**Finding a crystal with a target formation energy among crystals of space group P-42m**

Among 12 crystals of space group P-42m, which has a formation energy of -1.1917 eV/atom, within 0.1000 eV/atom? To find out, we calculated the formation energy of one candidate at a time with SevenNet-0 in SevenNet. For each candidate, the volume per atom is already known from earlier calculations, as listed below.

```
candidate      volume per atom (Å³)
Mg5CdSb4                     29.667
MgZn6CdS8                    21.298
MgCd2Cu3P4                   18.594
NaLaTi4Pb2O12                12.174
ZrHf3Se8                     23.611
CaZn6CdS8                    22.201
ScAl2InN4                    12.858
Si5Sn2Pb                     26.524
ZrHf2GeO8                    10.972
Zr3HfS8                      20.644
Al2GaInN4                    12.198
InAgO                        20.906
```

The choice is guided by earlier results for crystals of space group P-42m: those with a larger volume per atom mostly also have a higher formation energy.

For the first candidate, Mg5CdSb4, the calculation yields a formation energy of -0.2312 eV/atom. Too high a value calls for a smaller volume per atom. The next candidate is ZrHf3Se8, at 23.611 Å³, and it gives -1.1535 eV/atom. This crystal is the one we were looking for, and the search ends here.